## Crystals that contain thallium: looking for a chosen Fermi velocity

We look for a crystal with a Fermi velocity of 8.69 ×10⁵ m/s, give or take 0.20 ×10⁵ m/s, among 9 crystals that contain thallium. The Fermi velocity is computed for one candidate after another, with LDA in SIESTA 5.4.2. The mean atomic mass of each candidate is known beforehand and is shown below.

```
candidate	mean atomic mass (u)
InTlAs2 (P4/mmm)	117.26
TlBi (CsCl type)	206.68
InTlBi2 (P4/mmm)	184.29
TiTlSeO (Pmm2)	86.80
TlBi (R-3m)	206.68
InTlP2 (P4/mmm)	95.29
HfTlIrRu (F-43m)	169.04
InTlSb2 (P4/mmm)	140.68
TlBAsP (R3m)	80.27
```

For crystals that contain thallium, earlier calculations suggest that the mean atomic mass and the Fermi velocity tend to rise together: a higher mean atomic mass mostly means a higher Fermi velocity. That guides which candidate to try. Our first calculation is for TlBAsP and gives 6.04 ×10⁵ m/s. Too low a value calls for a higher mean atomic mass. The candidate InTlSb2, with 140.68 u, is calculated next and gives 8.53 ×10⁵ m/s. That matches the target of 8.69 ×10⁵ m/s, and the search ends after two runs.